Among 12 crystals of three elements, a crystal with a mean nearest-neighbour distance of 2.176 Å is sought, with a tolerance of 0.030 Å. Each candidate is calculated in turn, using PW91 in SIESTA.

The mean atomic mass of each candidate is already known and listed below.

\begin{tabular}{lrr}
\hline
candidate & structure & mean atomic mass (u) \\
\hline
CuPd2Sb & P-6m2 & 99.5 \\
ScBiO3 & R3c & 60.4 \\
CsAgCl2 & P-3m1 & 77.9 \\
Zn6Se5S & C2/m & 68.3 \\
MgZnO2 & C2 & 30.4 \\
HfRuN & P3m1 & 97.9 \\
NbW2O8 & Cmmm & 53.5 \\
Sc5Sb2N7 & I-4m2 & 40.5 \\
TiAl2Ag & P4/mmm & 52.4 \\
Hg2AsCl & R3m & 127.9 \\
TaVO5 & Pmc2\_1 & 44.6 \\
TaAlW & P-6m2 & 130.6 \\
\hline
\end{tabular}

Earlier results for crystals of three elements show that those with a higher mean atomic mass mostly have a larger mean nearest-neighbour distance. This guides the choice of candidates.

The search starts with Hg2AsCl, which gives 2.619 Å.

Since the result lies above the target, a crystal with a lower mean atomic mass is taken next: HfRuN, at 97.9 u, which gives 2.168 Å.

The result meets the target of 2.176 Å within the tolerance. This crystal is the one sought, and the search ends after two runs.